Among 11 crystals of two elements, which one reaches a density of 3.45 g/cm³ within 0.20 g/cm³? The density is calculated for a single candidate at a time, using PBE in the unnamed code.

The mean atomic mass needs no new calculation. The values for all candidates are these:

<table>
<tr><th>candidate</th><th>mean atomic mass (u)</th></tr>
<tr><td>BiTe (P6_3/mmc)</td><td>168.29</td></tr>
<tr><td>BaH4 (P-6m2)</td><td>28.27</td></tr>
<tr><td>BeOs3 (Cu3Au type)</td><td>144.93</td></tr>
<tr><td>TiC (Pm-3m)</td><td>29.94</td></tr>
<tr><td>Ga4O (I4/mmm)</td><td>58.98</td></tr>
<tr><td>SbS (Cmcm)</td><td>76.91</td></tr>
<tr><td>Tl3O2 (R-3c)</td><td>129.03</td></tr>
<tr><td>Ba3Br2 (P-3m1)</td><td>114.36</td></tr>
<tr><td>SnO2 (Ama2)</td><td>50.24</td></tr>
<tr><td>KBr (rock salt)</td><td>59.50</td></tr>
<tr><td>Mg7Se (P-6m2)</td><td>31.14</td></tr>
</table>

Among crystals of two elements, a higher mean atomic mass has mostly gone together with a higher density in earlier results. This helps us decide which candidate to try.

Starting with BeOs3, we get 17.98 g/cm³.

That is too high, so next comes a crystal with a lower mean atomic mass: BaH4, whose mean atomic mass is 28.27 u. It gives 3.13 g/cm³.

From the last two results, a straight line reaches the target at a mean atomic mass of about 30.78 u. We take Mg7Se (31.14 u), the nearest remaining candidate, and get 2.31 g/cm³.

For Mg7Se the result moved the wrong way, against the rule of thumb, which shows that the mean atomic mass does not settle everything. The search continues. To bring the result up, we choose Ga4O, whose mean atomic mass is higher at 58.98 u. The calculation gives 5.79 g/cm³.

A linear estimate from the last two results places the target near a mean atomic mass of 40.26 u. The closest remaining candidate is SnO2, at 50.24 u, which gives 3.58 g/cm³.

This crystal meets the target of 3.45 g/cm³ within the tolerance, which ends the search after five runs.